At what pressure does MgZrTiO5 (Cmc2_1) reach a density of 4.07 g/cm³, within 0.01 g/cm³? I addressed this with a series of r2SCAN calculations in the unnamed plane-wave code. Calculations can be carried out only at the following settings: 0, 2, 4 and 8 GPa.

The initial calculation at 2 GPa resulted in 4.12 g/cm³. Given that pressure raises the density, and that the value so far was too high, the appropriate next setting was 0 GPa. At this setting I found 4.07 g/cm³. The result agrees with the target within the tolerance, and the search was complete after two runs.